# Selection of crystals of two elements by refractive index

Which of 12 crystals of two elements has a refractive index of 1.87, to within 0.04? To answer this, the refractive index is calculated for individual candidates in turn, using r2SCAN+D4 in the unnamed code.

For each candidate, the band gap is already known from previous calculations and is listed below.

| candidate | structure | band gap (eV) |
|---|---|---|
| SiC | wurtzite | 2.643 |
| GaP | R-3m | 1.012 |
| AlN | zinc blende | 3.947 |
| ZnO2 | Pa-3 | 2.897 |
| MgSe | zinc blende | 3.380 |
| LiF | rock salt | 10.399 |
| CdF2 | fluorite | 3.819 |
| MgSe | P6_3mc | 3.382 |
| BiO2 | C2/c | 1.659 |
| CaO | rock salt | 4.197 |
| CsCl | rock salt | 5.516 |
| ZnF2 | P4_2/mnm | 4.282 |

The selection relies on a trend seen in earlier results for crystals of two elements: those with a larger band gap mostly have a lower refractive index.

The initial candidate is LiF, which gives 1.41.

To raise the result, the next crystal has a smaller band gap: CsCl, at 5.516 eV. Its calculation gives 1.53.

Since the result falls short of the target, the next candidate should have a smaller band gap. This is AlN (3.947 eV), which gives 2.06.

The linear estimate based on the last two results corresponds to a band gap of approximately 4.509 eV. The next candidate is therefore ZnF2, with 4.282 eV, which gives 1.56.

With the result too low, a candidate with a smaller band gap is selected, namely CaO at 4.197 eV. It yields 1.88.

This satisfies the target: CaO gives 1.88. The search ends here.